A crystal with a given minimum direct gap among crystals of space group C2 that contain carbon

Calculations with r2SCAN in GPAW 26.7.0 are run on 8 crystals of space group C2 that contain carbon, one after the other, until one has a minimum direct gap of 0.61 eV within 0.10 eV.

The table below gives the known mean atomic mass for each candidate.

| candidate | mean atomic mass (u) |
|---|---|
| Si8Ge7C | 46.6 |
| Si2CO6 | 18.2 |
| GeC3O8 | 19.7 |
| TiC3O8 | 17.7 |
| Si2GeCO8 | 22.4 |
| Si2SnCO8 | 26.2 |
| SnC3O8 | 23.6 |
| Si5SnC6 | 27.6 |

The choice is guided by earlier results for crystals of space group C2 that contain carbon. In these, the minimum direct gap is mostly smaller where the mean atomic mass is higher.

A first calculation on SnC3O8 gives 3.69 eV. To bring the value down, a crystal with a higher mean atomic mass is chosen. This is Si8Ge7C (46.6 u), which gives 0.65 eV. This crystal matches the target. No further candidates are needed.